Crystals of space group Pmm2: selection by density

For 10 crystals of space group Pmm2, the question is which one reaches a density of 5.70 g/cm³ within 0.20 g/cm³. One candidate after another is calculated with PBEsol, using VASP.

Known values of the mean atomic mass for all candidates appear in the table below.

<table>
<tr><th>candidate</th><th>mean atomic mass (u)</th></tr>
<tr><td>Nb2NiPt</td><td>109.90</td></tr>
<tr><td>ZnHg3TeS3</td><td>111.37</td></tr>
<tr><td>Nb2AsP</td><td>72.93</td></tr>
<tr><td>Ge2SeS</td><td>64.07</td></tr>
<tr><td>Sr2TaBiO6</td><td>66.12</td></tr>
<tr><td>Al5Ag2IrRu</td><td>71.55</td></tr>
<tr><td>La2MnCoSiGe</td><td>82.07</td></tr>
<tr><td>GaInTe2H2</td><td>73.63</td></tr>
<tr><td>Fe3CoNi4Pd4</td><td>73.91</td></tr>
<tr><td>NaZr2AlO6</td><td>32.84</td></tr>
</table>

Earlier results for crystals of space group Pmm2 show that those with a higher mean atomic mass mostly have a higher density, and this guides the choice.

The search starts with Fe3CoNi4Pd4, whose density is found to be 10.10 g/cm³. Because the last result is too high, NaZr2AlO6 is chosen next for its lower mean atomic mass, 32.84 u. It yields 4.10 g/cm³. Because the last result is too low, Ge2SeS is chosen next for its higher mean atomic mass, 64.07 u. It yields 5.14 g/cm³. A higher mean atomic mass is needed after this low result, and Al5Ag2IrRu, at 71.55 u, is calculated next, giving 6.61 g/cm³. A linear estimate puts the target at a mean atomic mass of about 66.92 u. Of the remaining crystals, Sr2TaBiO6 is nearest, at 66.12 u, and it yields 6.59 g/cm³. The search ended without a match. Based on the results gathered and the rule that guided the search, the wanted crystal was expected to have a mean atomic mass between 64.07 u and 66.12 u, yet none of the untried candidates fell within that range. The closest result was that of Ge2SeS, at 5.14 g/cm³.